I want to find, among 12 crystals that contain aluminium, one with a shear modulus of 43 GPa, within 3 GPa. I compute the candidates one after another with PBE in VASP 6.6.1.

Before starting, I collect the known volume per atom of each candidate from earlier calculations in a table.

```
candidate           volume per atom (Å³)
Al2GaInAsP3 (Pmm2)                 22.80
AlCoCu (P3m1)                      12.48
TiAlN2 (P-4m2)                     11.53
InAlSb2 (P3m1)                     33.20
MgAl (R-3m)                        19.52
TiAl2Ag (Heusler)                  16.47
AlNi (CsCl type)                   12.11
NbAlW2 (Heusler)                   16.25
TiAl2PbO6 (P4/mmm)                 10.27
Al3GaSb4 (P-43m)                   30.20
AlInCu2S4 (P-3m1)                  21.16
TiNbAl6 (Cmmm)                     15.97
```

Among crystals that contain aluminium, a larger volume per atom has mostly gone with a lower shear modulus in earlier results. I let this guide my choice.

I start with AlInCu2S4. Its shear modulus comes out as 18 GPa. With the result below the target, I go to a smaller volume per atom and calculate TiNbAl6 (15.97 Å³). It gives 98 GPa. Drawing a straight line through the last two results gives a volume per atom of about 19.54 Å³ for the target. Of those left, MgAl is closest, at 19.52 Å³. The result is 28 GPa. A straight line through the last two results puts the target at a volume per atom of about 18.76 Å³. Among the remaining candidates, TiAl2Ag comes nearest (16.47 Å³). It gives 20 GPa. The result for TiAl2Ag went against the expected direction, so the volume per atom is not all that matters. I carry on with the search. Since the result falls short of the target, I choose NbAlW2, with a smaller volume per atom of 16.25 Å³. It yields 45 GPa. With this crystal the target is met, and I end the search after five runs.